Screening crystals that contain tungsten for a target bulk modulus

Among 13 crystals that contain tungsten, which reaches a bulk modulus of 252.0 GPa to within 8.0 GPa? UPET 0.3.1 calculations with PET-OMat-S, one candidate at a time, will tell. Table: volume per atom of each candidate, from earlier calculations.

| candidate | structure | volume per atom (Å³) |
|---|---|---|
| TaW2N3 | R32 | 10.6 |
| GaW4S8 | F-43m | 18.2 |
| Co3Ir3W2 | Amm2 | 13.4 |
| TiTaW2Si4 | Pmm2 | 15.3 |
| Ta2WN3 | P-6m2 | 10.8 |
| WMoSi4 | Cmmm | 13.6 |
| ZrWSi2Ge2 | C2 | 15.9 |
| WMo6C7 | Cm | 10.4 |
| TiIr2WO8 | Immm | 11.2 |
| NiWP2 | P-3m1 | 13.7 |
| Ta2WMoP4 | Pm | 15.5 |
| Nb5W2 | I4/mmm | 17.6 |
| Ta3Co7W3 | R3m | 13.2 |

In earlier results for crystals that contain tungsten, volumes per atom and bulk moduli mostly move in opposite directions: a larger volume per atom, a lower bulk modulus. The selection follows this trend. The first candidate is TaW2N3, with a bulk modulus of 345.4 GPa. The value exceeds the target, so the next candidate has a larger volume per atom. WMoSi4, at 13.6 Å³, gives 208.8 GPa. A straight line through the last two results puts the target at a volume per atom of about 12.7 Å³. Nearest among the rest is Ta3Co7W3 (13.2 Å³), which gives 234.5 GPa. The value falls short of the target, so the next candidate has a smaller volume per atom. TiIr2WO8, at 11.2 Å³, gives 238.6 GPa. Below the target. Next is Ta2WN3, whose volume per atom is smaller at 10.8 Å³, with a result of 343.8 GPa. The search for the target of 252.0 GPa ends without a result. Based on the results and the guiding rule, the volume per atom should be between 10.8 Å³ and 11.2 Å³. None of the untried candidates has a value there. The best result was 238.6 GPa, for TiIr2WO8.